For Sn (I4_1/amd), the biaxial strain in the (001) plane is to be found at which the minimum optical phonon frequency comes to 44.80 cm⁻¹ ± 0.60 cm⁻¹. Each setting is calculated with PBEsol in VASP 6.6.1. The possible settings for a run are limited to -2, -1, 0, +1 and +2 %, so the answer has to be found among these values.

The first run, at 0 %, gives 42.14 cm⁻¹. A second run at -1 % is needed, as the value is too low and one point alone cannot show which way to go. It yields 45.13 cm⁻¹. With this the target of 44.80 cm⁻¹ is met within the tolerance, and the search is complete. If the runs are interpolated, the setting for exactly 44.80 cm⁻¹ comes out at roughly -0.89 %.